**Searching crystals of space group Imma for a crystal with a chosen band gap**

The task is to pick out, among 9 crystals of space group Imma, one with a band gap of 4.206 eV, within 0.200 eV. Each candidate is calculated in turn with GLLB-SC in GPAW. These calculations started from structures already relaxed with r2SCAN. The following table gives the known mean atomic mass for every candidate.

```
candidate  mean atomic mass (u)
ZnAlInO4                     39
Hf2GeN4                      69
MgGa2O4                      33
YAlO3                        33
Zn2SnO4                      45
Ca3SiSe                      45
HfSnS4                       71
BaPbO3                       79
Cd2SnO4                      58
```

Past results for crystals of space group Imma suggest that a higher mean atomic mass mostly comes with a smaller band gap. The search leans on that tendency when picking candidates.

1. To start with, Ca3SiSe is calculated and gives 1.512 eV.
2. The value lies below the target. A lower mean atomic mass is needed, and MgGa2O4, with 33 u, gives 5.114 eV.
3. Being too high, the result points towards a higher mean atomic mass, so ZnAlInO4 is tried next. Its mean atomic mass is 39 u, and it yields 4.242 eV.

That is within the tolerance, so this crystal is the one the search was looking for, found after three runs.